For MgZnCl4 (C2/m), at which biaxial strain in the (100) plane does the volume per atom come to 20.980 Å³ within 0.040 Å³? This is settled by PBEsol+D3 calculations in SIESTA. Only -1.6, -0.8, 0, +0.8 and +1.6 % are on offer as run settings.

Starting at 0 %, the result is 20.684 Å³. Because stretching a crystal usually gives it more volume, and the current value is too low, +0.8 % is the setting to try next. It gives 20.872 Å³. On a straight line through the last two results, the target would lie at about +1.26 %. The nearest setting to hand is +1.6 %. It gives 21.078 Å³. Search ends without a match. The target of 20.980 Å³ falls between the results for +0.8 % and +1.6 %, adjacent settings, and both miss by more than the tolerance. Best available: +1.6 %, giving 21.078 Å³. Linear interpolation puts the target at roughly +1.22 %.

All runs so far, in the order they were made:

```
strain (%)  volume per atom (Å³)
0                         20.684
0.8                       20.872
1.6                       21.078
```